The task is to find, among 12 crystals that contain bismuth, one whose maximum zone-centre phonon frequency without LO shift is 583 cm⁻¹ to within 10 cm⁻¹. Each candidate is calculated in turn with SevenNet-l3i5 in SevenNet. From earlier calculations we already know the bulk modulus of every candidate. These values are collected in the following table.

| candidate | structure | bulk modulus (GPa) |
|---|---|---|
| Bi4AsBrO4 | C2/m | 38.7 |
| CsBiF4 | R-3m | 43.7 |
| Sc2RuBiO6 | R3 | 142.4 |
| NaNb2BiO6 | Fm-3m | 167.5 |
| Al2BiP | R-3m | 66.8 |
| GaBiO3 | C2/m | 104.6 |
| BiAsO4 | Cmmm | 150.5 |
| YIn2BiO6 | P-3m1 | 130.9 |
| NbBiN2Cl2 | Cmmm | 100.7 |
| Li6BiAsO8 | P2 | 82.6 |
| LuScAlBiO6 | R3 | 143.7 |
| Na2Pb6BiSbO12 | R-3 | 66.6 |

Earlier calculations on crystals that contain bismuth show that the maximum zone-centre phonon frequency without LO shift mostly increases with the bulk modulus. This rule, which we apply only to crystals that contain bismuth, guides the choice. A calculation for Al2BiP comes first and yields 277 cm⁻¹. The value falls short, which points to a crystal with a higher bulk modulus. For NaNb2BiO6 (bulk modulus 167.5 GPa) the calculation yields 792 cm⁻¹. Drawing a straight line through the last two points, we expect the target near a bulk modulus of 126.6 GPa. The closest remaining candidate is YIn2BiO6, at 130.9 GPa, which yields 587 cm⁻¹. We have found the crystal we were looking for, which ends the search.